This search looks for the strain along [001] under uniaxial stress that gives BaCdBiF (P4/nmm) a volume per atom of 26.78 Å³ ± 0.02 Å³. The runs are made with PET-MAD-S 1.6 in UPET. Results can be obtained at -2, -1, 0, +1 and +2 % only.

The first run is at 0 % and gives 26.98 Å³. So far the value is too high. It is known that stretching a crystal usually gives it more volume. This points to -1 % as the next setting. The result is 26.88 Å³. A linear estimate from the last two runs puts the target at about -2.0 %. The closest setting on offer is -2 %. It gives 26.79 Å³. This is within the tolerance. The search ends.